At which biaxial strain in the (0001) plane does the maximum zone-centre phonon frequency without LO shift of MgCdTeS (P3m1) come to 343.09 cm⁻¹, within 0.60 cm⁻¹? Calculations with PET-OMAD-S in UPET answer this. Runs are available only at the following settings: -3.6, -2.4, -1.2 and 0 %.

The first run, at 0 %, gives 341.02 cm⁻¹. The search started at one end of the range of settings. That first value was too low, so the search has to head the other way. Trying −2.4 % gives 346.02 cm⁻¹. A linear estimate based on the last two runs suggests −1.0 %. Since −1.2 % is the nearest setting available, that is where the next run goes. It gives 343.22 cm⁻¹. So the answer is −1.2 %, which gives 343.22 cm⁻¹. It took three runs to get there.

For reference, here are all the runs described above, in the order they were carried out.

| strain (%) | max. phonon at Γ, no LO shift (cm⁻¹) |
|---|---|
| 0 | 341.02 |
| −2.4 | 346.02 |
| −1.2 | 343.22 |